The task is to find, among 12 crystals of space group Fm-3m, a crystal with a bulk modulus of 135 GPa, to within 2 GPa. Each candidate is calculated separately with MACE-MPA-0+D3(BJ) in MACE 0.3.16.

Earlier calculations give the formation energy for every candidate. These values are collected in the following table.

\begin{tabular}{lr}
\hline
candidate & formation energy (eV/atom) \\
\hline
Sr2TiPbO6 & -2.61 \\
Sr2ZrPbO6 & -2.65 \\
Ba2TaBiO6 & -2.76 \\
Ba2ZrPbO6 & -2.71 \\
NaLiTa2O6 & -2.79 \\
Sr2HfPbO6 & -2.74 \\
Ca6SiGeO2 & -1.68 \\
BaSrHf2O6 & -3.61 \\
Sr2ZrPdO6 & -2.54 \\
RbLiTa2O6 & -2.76 \\
Sr2SnPbO6 & -2.16 \\
Ca2TiSnO6 & -2.84 \\
\hline
\end{tabular}

Earlier results for crystals of space group Fm-3m suggest a rule. Those with a higher formation energy mostly show a lower bulk modulus, and this steers the choice.

1. For Sr2ZrPdO6, the first candidate, the calculation gives 146 GPa.
2. Since the value is above the target, the next choice is Sr2SnPbO6, whose formation energy is higher at -2.16 eV/atom. The result is 135 GPa.

This is the crystal the search was looking for.